Searching crystals that contain germanium for a wanted value of effective hole mass

Using AM05 in VASP, we calculated the effective hole mass of one candidate at a time, looking among 10 crystals that contain germanium for a value of 0.853 mₑ within 0.060 mₑ.

Before the search, we gathered the band gap of each candidate from earlier calculations:

```
candidate,band gap (eV)
ZrGeSn2O8 (Pmm2),0.863
Si6GeSnO16 (Fmmm),3.530
ZrHfGe2O6 (R3m),3.608
Ge3TeSeS (P3m1),0.405
HfPdGe (half-Heusler),0.610
Si5Ge6Sn (C2),0.456
Si2GeSnO8 (Imm2),2.542
HfGeO4 (I-4m2),2.983
CaGeN2 (R-3m),0.764
Si3Ge (P3m1),0.324
```

For crystals that contain germanium, earlier results indicated that a larger band gap mostly went with a larger effective hole mass. We used this to choose among the candidates.

A first run was made for Si2GeSnO8, giving 1.339 mₑ. The last value exceeded the target, so ZrGeSn2O8, with its smaller band gap of 0.863 eV, was calculated next, giving 1.695 mₑ. For ZrGeSn2O8, the result went the wrong way despite the rule of thumb. Clearly band gap was not all that mattered, and the search continued. Being too high, the result led to the choice of Si3Ge, a crystal with a smaller band gap of 0.324 eV, which yielded 0.203 mₑ. Treating the last two results as lying on a straight line suggested a band gap of about 0.559 eV, so HfPdGe, with 0.610 eV, was calculated next, yielding 0.449 mₑ. According to a straight line through the two latest points, the target corresponded to a band gap near 1.080 eV. We chose CaGeN2, whose band gap of 0.764 eV came closest, and obtained 0.833 mₑ. The result was within the tolerance of the target, which identified this crystal as the one sought.